Screening of crystals that contain lutetium for a target mean nearest-neighbour distance

Which of 11 crystals that contain lutetium has a mean nearest-neighbour distance of 1.92 Å, within 0.03 Å? Candidates are calculated one after another with PBE, run in VASP.

For guidance, the already known mean atomic mass of every candidate is tabulated below.

| candidate | structure | mean atomic mass (u) |
|---|---|---|
| LuB3O6 | C2 | 30 |
| La4Lu2ScAlO12 | Cm | 58 |
| LuAl3 | Cu3Au type | 64 |
| LuAl7Au3 | R-3c | 87 |
| LuScO3 | R3c | 54 |
| Lu3Ga5Ni | P-62m | 104 |
| LuCo3P2 | P6/mmm | 69 |
| LuYO3 | R32 | 62 |
| LaLuGa2O6 | P4/mmm | 55 |
| LuY3N4 | Pm-3m | 62 |
| LaLu2BiO6 | Pm | 79 |

The choice was guided by earlier results for crystals that contain lutetium: where the mean atomic mass is higher, the mean nearest-neighbour distance is mostly larger as well.

LuY3N4 is calculated first. Its mean nearest-neighbour distance comes out as 2.43 Å. Above target, so the next candidate has a lower mean atomic mass: LuB3O6 at 30 u, giving 1.46 Å. Since the last value falls short of the target, a candidate with a higher mean atomic mass is chosen. LuScO3 (54 u) gives 2.10 Å. The search ends without a match. From the results so far and the rule of the search, the wanted crystal should have a mean atomic mass between 30 u and 54 u, but none of the untried candidates falls in that range. The closest result was that of LuScO3, at 2.10 Å.